### On the biaxial strain in the (010) plane required for a given density in Ta2WMoSe8 (Pmm2)

At which biaxial strain in the (010) plane does the density of Ta2WMoSe8 (Pmm2) reach 8.43 g/cm³, within 0.02 g/cm³? This was determined by PBE+D3(BJ) calculations in VASP. Calculations are available only at 0, +1.2, +2.4 and +3.6 %.

The first run, at 0 %, gives 8.59 g/cm³. The result up to this point is too high. Given that stretching a crystal usually lowers its density, the setting +2.4 % is taken next, and it gives 8.28 g/cm³. A linear estimate from the last two results places the target near +1.2 %, so the next run is made at +1.2 %, yielding 8.44 g/cm³. This value meets the target within the tolerance, and the search is therefore complete.